## Searching crystals of space group R-3m for a target longitudinal speed of sound

Which of 9 crystals of space group R-3m has a longitudinal speed of sound of 6.07 km/s, within 0.10 km/s? We calculate the longitudinal speed of sound for one candidate at a time, with PET-OMat-S in UPET. For each candidate, earlier calculations provide the volume per atom. We list these values below.

| candidate | volume per atom (Å³) |
|---|---|
| AgAu4 | 17.9 |
| Hf2Ta3N5 | 11.1 |
| Sc4C3 | 16.1 |
| LuNbC2 | 12.7 |
| Mn6GaInC2 | 11.5 |
| HfTiGe2 | 18.8 |
| Sn5Te3Se2 | 30.7 |
| CrW4 | 15.4 |
| CuPTe2 | 22.0 |

We draw on earlier results for crystals of space group R-3m. In these, a larger volume per atom mostly means a lower longitudinal speed of sound. That steers the choice. Candidate one is CuPTe2. The calculation gives 4.03 km/s. The value falls short. We choose LuNbC2, whose volume per atom of 12.7 Å³ is smaller. The calculation yields 6.57 km/s. A straight line through the last two results puts the target at a volume per atom of about 14.5 Å³. CrW4 comes nearest among those left, with 15.4 Å³. It gives 5.11 km/s. The search ends here without a match. The results so far and the search rule place the wanted volume per atom between 12.7 Å³ and 15.4 Å³. No untried candidate falls in that range. The closest result is that of LuNbC2, with 6.57 km/s.